This search concerns Ti (P6/mmm). We want its density to come to 4.88 g/cm³, within 0.01 g/cm³, by choosing the strain along [1-100] under uniaxial stress. Each setting is calculated with PBEsol in the unnamed code. The calculations can be done only at -2.4, -1.2, 0, +1.2 and +2.4 %.

A first run at 0 % gives 4.83 g/cm³.

Our value is too low. It is known that stretching a crystal usually lowers its density. This points to -2.4 % as the next setting. With -2.4 %, the value is 4.88 g/cm³. The tolerance is met. The search took two runs in total.